We want to find the biaxial strain in the (001) plane at which Ti3Cu4 (I4/mmm) has an in-plane stress of 4.65 GPa, within 0.50 GPa. The runs are done with PET-OMat-S in UPET. Keep in mind that calculations are available only at -2.4, -1.2, +1.2 and +2.4 %, so the answer has to be one of these settings.

The first run, at -1.2 %, gives -2.37 GPa. So far the result is too low. Recall that more stretching needs more tensile stress. Following that, we try +2.4 % next and obtain 4.72 GPa. The result lies within the tolerance, and we are done.